Crystals that contain gallium with a specified shear modulus

Which of the 13 crystals that contain gallium has a shear modulus of 18 GPa, to within 3 GPa? Calculations with PBEsol in the unnamed code answer this, taking one candidate at a time. For each candidate, the mean nearest-neighbour distance is available from earlier calculations. The values are these:

```
candidate         structure  mean nearest-neighbour distance (Å)
Sc3Al3Ga2In3BN12         P3                                1.904
AlGaInN3               P3m1                                1.950
LuGaO3                   R3                                2.013
Ga3InAs2N2             P3m1                                2.162
Sc3Ga2InN6               Cm                                2.171
Ga2CuAgTe2S2             C2                                2.404
GaInAg2Se4              I-4                                2.494
AlGaInP3               Imm2                                2.398
YTiGa                P4/nmm                                2.816
Al2Ga4SbAs5              Pm                                2.464
RbGaTe2            P6_3/mmc                                3.039
Ga2InAsP2              Imm2                                2.403
Al3GaIn2P6             P31m                                2.385
```

Earlier results for crystals that contain gallium show that those with a larger mean nearest-neighbour distance mostly have a lower shear modulus. This guides the choice of the next candidate.

Calculation begins with AlGaInN3, which gives 82 GPa. Too high. Next: GaInAg2Se4, with a larger mean nearest-neighbour distance (2.494 Å). Result: 16 GPa. The tolerance is met, and this crystal is the one looked for. The search took two runs.